We want to find the biaxial strain in the (001) plane at which Ta5Ge3 (I4/mcm) has a mean nearest-neighbour distance of 2.6502 Å, within 0.0010 Å. To find it, we use calculations with PBEsol, carried out in SIESTA. Calculations are available only at the following settings: -0.75, 0, +0.75 and +1.5 %.

At 0 %, the first calculation gives 2.6318 Å.

The value so far is too low. Since stretching a crystal usually moves its atoms apart, the next setting should lie on the side this indicates, so we try +1.5 %. It gives 2.6497 Å. The search therefore ends after two runs, since the result is within the tolerance.